Screening crystals that contain germanium for a set effective electron mass

Candidate by candidate, r2SCAN calculations in VASP 6.6.1 test 10 crystals that contain germanium for an effective electron mass within 0.010 mₑ of 0.221 mₑ.

The following table collects the band gap of each candidate, as known from earlier calculations.

| candidate | band gap (eV) |
|---|---|
| Mg2GeSnO6 (Cc) | 2.7 |
| Y2GeTe4 (I-4m2) | 0.7 |
| GeSnTeSe (R3m) | 0.5 |
| Li2GeSe3 (Imm2) | 0.9 |
| Mg2Ge2SbAs2P (C2) | 1.1 |
| MgGeO2 (R-3m) | 1.2 |
| SiGe (zinc blende) | 0.8 |
| ZrGe3Sn2O9 (Cmmm) | 2.0 |
| SiGeSn2O8 (P2_1) | 2.2 |
| Ge3Sb2Te3SeS2 (Cm) | 0.5 |

In earlier results for crystals that contain germanium, candidates whose band gap is larger mostly have an effective electron mass that is larger. This guides which one the search tries.

Y2GeTe4 goes first, with an effective electron mass of 0.160 mₑ. Too low. We turn to Li2GeSe3, whose band gap is larger at 0.9 eV, and obtain 0.359 mₑ. On a straight line, the target sits at a band gap around 0.8 eV. We pick SiGe, whose band gap of 0.8 eV comes closest, and obtain 0.265 mₑ. Here the trail runs out. To reach 0.221 mₑ, the crystal should have a band gap between 0.7 eV and 0.8 eV, judging by the results so far and the rule that steers the search. None of the remaining candidates lies in that range. The nearest result comes from SiGe, which reaches 0.265 mₑ.